We want to find the strain along [001] under uniaxial stress at which Sc2GaN3 (I4/mmm) has a bulk modulus of 222.10 GPa, give or take 0.60 GPa. To get there we run PBEsol calculations in Quantum ESPRESSO. The settings we can run are -4.5, -3, -1.5 and 0 %, and those are the only ones available to us.

At 0 %, our first calculation comes out at 211.02 GPa.

Starting at the edge of the available settings gave a value below what we want. Nothing lies past that edge, so the search can only continue inward, with −3 %. That run gives 219.82 GPa.

We moved in the right direction but fell short. The next run is further on, at −4.5 %, and gives 222.07 GPa.

Close enough, so no further runs are needed.